Choice of pressure for a target mean nearest-neighbour distance of Hf3TiB4 (Cmmm)

Target: a mean nearest-neighbour distance of 2.2975 Å for Hf3TiB4 (Cmmm), within 0.0020 Å. The pressure is varied, and each run is calculated with r2SCAN in VASP. Calculations are available only at 0, 3, 6, 9 and 12 GPa.

The run at 0 GPa comes first and gives 2.3470 Å. The current value is too high, and pressure usually brings the atoms closer together. The search therefore moves to 6 GPa, which yields 2.3207 Å. By linear estimate from the last two runs, the target lies at about 11.3 GPa. The run at 12 GPa, the nearest setting available, gives 2.2975 Å. With the target of 2.2975 Å met within tolerance, no further run is needed. The search took three runs.